Search over share of Ni replaced by Cu for a target net spin moment per atom in Co3Ni5 (P2/m)

For Co3Ni5 (P2/m), we look for the share of Ni replaced by Cu that gives a net spin moment per atom of 0.934 μB within 0.020 μB, using PBEsol calculations in the unnamed code. Runs are possible only at 0, 20, 60, 80 and 100 %, and the search therefore stays within this set.

At 100 %, the first calculation yields 0.579 μB. With the first setting at the edge of the range and its value too low, the search has only one direction to go. It proceeds to 60 %, which gives 0.739 μB. A straight line through the two latest runs points to about 11 %. The closest available setting, 20 %, returns 0.923 μB. This lies within the tolerance, and the search ends after three runs.

The following table records each run in the sequence in which it takes place.

| share replaced (%) | net moment per atom (μB) |
|---|---|
| 100 | 0.579 |
| 60 | 0.739 |
| 20 | 0.923 |